Calculations with r2SCAN in the unnamed code are used to find the share of Si replaced by Sn at which the distance to the site's neighbours of WSi2 (P6_222) is 2.712 Å, within 0.003 Å. The set of settings at which runs are possible is limited to 0, 2.78, 5.56 and 16.67 %.

The first run, at 0 %, gives 2.613 Å. The search began at an extreme of the available settings. The value obtained there was too low, which leaves only settings on one side. Of these, 2.78 % is taken next and gives 2.702 Å. The change was in the right direction but insufficient, so the next run is made further on, at 16.67 %. It yields 2.723 Å. Linear estimation from the last two results places the target near 9.4 %. The closest setting available is 5.56 %, where the value is 2.710 Å. At 5.56 %, the value of 2.710 Å falls within the tolerance, which concludes the search after four runs.

The table below lists every run from the preceding description, ordered by time of execution.

| share replaced (%) | mean distance to neighbours (Å) |
|---|---|
| 0 | 2.613 |
| 2.78 | 2.702 |
| 16.67 | 2.723 |
| 5.56 | 2.710 |